The question here is at which strain along [0001] under uniaxial stress the band gap of Al5BPN5 (P3m1) reaches 1.30 eV, within 0.01 eV. We answer it with LDA calculations in GPAW. Keep in mind that runs are possible only at 0, +0.8, +1.6 and +2.4 %, and at no other setting.

At 0 %, our first calculation comes out at 1.49 eV.

Starting at the edge of the available settings gave a value above what we want. Nothing lies past that edge, so the search can only continue inward, with +0.8 %. That run gives 1.39 eV.

Putting a straight line through the last two results puts the target at roughly +1.52 %. The closest setting is +1.6 %, and there we get 1.30 eV.

Close enough, so no further runs are needed.